### A target transverse speed of sound among crystals of space group P4/mmm

The aim is to find, among 10 crystals of space group P4/mmm, a crystal whose transverse speed of sound comes to 3.441 km/s within 0.100 km/s. The transverse speed of sound of one candidate at a time is calculated with MACE-MPA-0 in MACE 0.3.16.

The table below gives the mean atomic mass of each candidate, which was already known before the search began.

| candidate | mean atomic mass (u) |
|---|---|
| Sr3HfSn2O9 | 55 |
| Cs2AuBiI6 | 143 |
| RbRu2BiO6 | 59 |
| Cs2BrCl | 95 |
| BaSrCuTeO2 | 75 |
| Ca2ZrHfO6 | 45 |
| Ba2TaAsO6 | 63 |
| AgPd | 107 |
| ScAlIn2O6 | 40 |
| BaSr2Ge3O9 | 45 |

Earlier results for crystals of space group P4/mmm show that those with a higher mean atomic mass mostly have a lower transverse speed of sound, and this guided the choice of candidates.

The search begins with RbRu2BiO6, and the calculation gives 2.758 km/s. Being below the target, this calls for a lower mean atomic mass. The next candidate is therefore Ca2ZrHfO6, whose mean atomic mass of 45 u leads to 3.991 km/s. According to a linear estimate based on the last two results, a mean atomic mass of about 51 u should meet the target. Of the remaining candidates, Sr3HfSn2O9 lies closest at 55 u, and the calculation returns 3.702 km/s. The search ended after three runs without a match. Taken together, the results so far and the rule that guided the search point to a crystal with a mean atomic mass between 55 u and 59 u, but none of the untried candidates falls in that range. The closest result was that of Sr3HfSn2O9, at 3.702 km/s.